Tuning the lattice parameter c of MgTe (wurtzite) by share of Te replaced by S

To find the share of Te replaced by S that brings the lattice parameter c of MgTe (wurtzite) to 7.1836 Å (within 0.0500 Å), a series of HSE06 calculations was run in the unnamed plane-wave code. Only the following settings can be checked: 0, 25, 50, 75 and 100 %.

Starting at 75 % yields 6.7070 Å.

A second point is needed to find the direction, as the value is too low. At 50 % it is 6.9334 Å.

Drawing a straight line through the last two results puts the target near 22 %. At 25 %, the nearest setting available, the result is 7.1924 Å.

This lies within tolerance of the target of 7.1836 Å, and the search ends after three runs.